### Finding the strain along [110] under uniaxial stress that gives SrSnBi2 (I4/mmm) the wanted uniaxial stress

We look for the strain along [110] under uniaxial stress that gives SrSnBi2 (I4/mmm) a uniaxial stress of 0.26 GPa, within 0.07 GPa. Each run is a PBEsol calculation in VASP. Pick the setting from this list: -1.6, -0.8, +0.8 and +1.6 %. Other values cannot be run.

The first run is at -0.8 %. It gives -0.38 GPa. So far the result is too low. We use a known fact here: more stretching needs more tensile stress. This points to +1.6 %, which gives 0.53 GPa. We draw a straight line through the last two results. It meets the target at about +0.89 %. We run at +0.8 %, the closest setting we have, and get 0.28 GPa. The result is within the tolerance. The search is done.